## Search over share of Ge replaced by Zr for a set formation energy of Si3Ge3N8 (Pm)

The question is which share of Ge replaced by Zr brings the formation energy of Si3Ge3N8 (Pm) to −0.8291 eV/atom, within 0.0300 eV/atom. Calculations with PBEsol in the unnamed plane-wave code answer it. The set of possible settings is limited to 0, 33.3, 66.7 and 100 %.

At 66.7 %, the first result is −1.0217 eV/atom.
The result lies below the target. With one point, the trend is unknown. The next run, at 100 %, gives −1.1800 eV/atom.
A straight line through the last two results points to roughly 26 %. The next run uses 33.3 %, the nearest setting. It yields −0.8165 eV/atom.
This is within the tolerance. The search ends.

All runs appear below in the order in which they were made.

\begin{tabular}{lr}
\hline
share replaced (\%) & formation energy (eV/atom) \\
\hline
66.7 & -1.0217 \\
100 & -1.1800 \\
33.3 & -0.8165 \\
\hline
\end{tabular}